Exercise: which of 12 crystals of space group P-4m2 has an elastic constant C33 of 83.96 GPa, within 9.00 GPa? The elastic constant C33 is calculated with LDA in CP2K, one candidate at a time.

From earlier calculations, the candidates have the following values of mean nearest-neighbour distance.

```
candidate	mean nearest-neighbour distance (Å)
GaInN2	2.01
ZrTiCo2As2	2.42
Ga2SbAs	2.50
In2SbP	2.62
ZrTiCo2Sb2	2.54
Si5Sn3	2.49
In2SbAs	2.68
Al3BP2N2	1.94
Al2SbAs	2.51
Al2AsP	2.38
Al2GaInSb4	2.66
Ge3C	2.13
```

Guide: in earlier results for crystals of space group P-4m2, the elastic constant C33 is mostly lower where the mean nearest-neighbour distance is larger.

Calculating ZrTiCo2As2 first yields an elastic constant C33 of 319.47 GPa. Too high, so the next pick has a larger mean nearest-neighbour distance: Al2GaInSb4, 2.66 Å, giving 81.04 GPa. Its value matches 83.96 GPa within the tolerance, so this is the crystal looked for.